Films with (100) faces: search by electron affinity

This section searches 14 films with (100) faces for an electron affinity of 4.149 eV within 0.090 eV, calculating one candidate after another with PBEsol in GPAW.

Known band gap of the candidates (earlier calculations):

<table>
<tr><th>candidate</th><th>crystal structure</th><th>film</th><th>band gap (eV)</th></tr>
<tr><td>Sr2MgWO6(100)</td><td>I4/m</td><td>11.1 Å</td><td>1.9</td></tr>
<tr><td>Na2MgCl4(100)</td><td>Pbam</td><td>10.3 Å</td><td>3.9</td></tr>
<tr><td>Ga3Sb2As(100)</td><td>I-4m2</td><td>8.5 Å</td><td>0.4</td></tr>
<tr><td>ZrO2(100)</td><td>P2_1/c</td><td>10.1 Å</td><td>3.5</td></tr>
<tr><td>HfGeO4(100)</td><td>Cmmm</td><td>9.8 Å</td><td>0.7</td></tr>
<tr><td>Bi2Se3(100)</td><td>Pnma</td><td>17.5 Å</td><td>0.9</td></tr>
<tr><td>RbPC2N2(100)</td><td>–</td><td>9 Å, P at the surface</td><td>2.8</td></tr>
<tr><td>PbCl2(100)</td><td>Pnma</td><td>7.5 Å</td><td>2.8</td></tr>
<tr><td>NaLiAl2Se4(100)</td><td>C222_1</td><td>9.1 Å</td><td>1.2</td></tr>
<tr><td>TaBiTe4(100)</td><td>Pmn2_1</td><td>5.8 Å</td><td>0.3</td></tr>
<tr><td>SrBrF(100)</td><td>P4/nmm</td><td>4.2 Å</td><td>4.8</td></tr>
<tr><td>NaZnP(100)</td><td>P4/nmm</td><td>10.0 Å</td><td>0.6</td></tr>
<tr><td>YScO3(100)</td><td>C2/m</td><td>5.8 Å</td><td>3.8</td></tr>
<tr><td>Ga5Sb4As(100)</td><td>I-4</td><td>19.0 Å</td><td>0.6</td></tr>
</table>

Among films with (100) faces, a larger band gap has in earlier results mostly gone with a smaller electron affinity. The choice of candidates follows this rule. Calculation begins with NaLiAl2Se4(100), which gives 3.690 eV. Too low. Next: NaZnP(100), with a smaller band gap (0.6 eV). Result: 3.218 eV. The result for NaZnP(100) does not follow the rule of thumb and moves away from the target. The band gap alone does not govern the outcome. The search continues. Since the value lies below the target, TaBiTe4(100) is chosen for its smaller band gap of 0.3 eV. It yields 4.462 eV. From a straight line through the two latest results, the band gap sought is about 0.4 eV, so Ga3Sb2As(100), whose band gap of 0.4 eV is nearest among those remaining, is calculated next. It gives 4.151 eV. This crystal is the one sought, and the search ends after four runs.